Searching crystals of space group P-3m1 for a target density

To find a crystal among 11 crystals of space group P-3m1 with a density of 5.076 g/cm³ to within 0.100 g/cm³, sequential CHGNet 0.3.0+D3(BJ) calculations were carried out in the chgnet package. The previously known mean atomic mass of the candidates is tabulated below.

```
candidate,mean atomic mass (u)
Hf2Se3S,104.3
HfSn3S8,65.9
Ga2SeS,62.6
CaMg2N2,23.3
Sc2InN3,41.1
Sc2AlN3,26.5
Mg2CdN2,37.8
WMoS4,68.0
Sr2NiPtO6,52.5
HfSnSe4,102.2
SrMg2N2,32.8
```

Earlier results for crystals of space group P-3m1 showed that those with a higher mean atomic mass mostly had a higher density. This trend guided the choice of candidates.

We began with SrMg2N2, which gave 3.881 g/cm³. To raise the result, we selected Ga2SeS, whose mean atomic mass of 62.6 u was higher, and obtained 4.660 g/cm³. This result was too low, so a crystal with a higher mean atomic mass was taken next: WMoS4, with 68.0 u, gave 6.407 g/cm³. The last two results, joined by a straight line, pointed to a mean atomic mass of about 63.9 u. Among those left, HfSn3S8 was closest at 65.9 u, and it gave 4.978 g/cm³. This crystal was accordingly the one sought, and no further candidates were examined after four runs.